In this example we ask at which pressure the lattice parameter c of TiCu (P4/nmm) reaches 5.8953 Å, within 0.0070 Å. We answer the question with calculations using PBE in SIESTA 5.4.2. In the present case, a calculation can be run at 0, 1.5, 3 and 6 GPa only.

At 6 GPa, the calculated value is 5.8742 Å. The current value is too low. From physics we expect the following: pressure usually shortens the lattice parameters. Following this, we continue with 1.5 GPa and obtain 5.9360 Å. The target lies between the results at 1.5 GPa and 6 GPa, so we next try 3 GPa, which lies between them. It gives 5.9069 Å. No available setting gives a result within the tolerance. The neighbouring settings 3 GPa and 6 GPa give results on either side of the target of 5.8953 Å, yet both miss it. Of these, 3 GPa comes closest, with 5.9069 Å. Interpolating linearly between them, we would expect the target at about 4.1 GPa.

All of the calculations described above are gathered below, listed in the order in which they were made.

```
pressure (GPa)   c (Å)
6               5.8742
1.5             5.9360
3               5.9069
```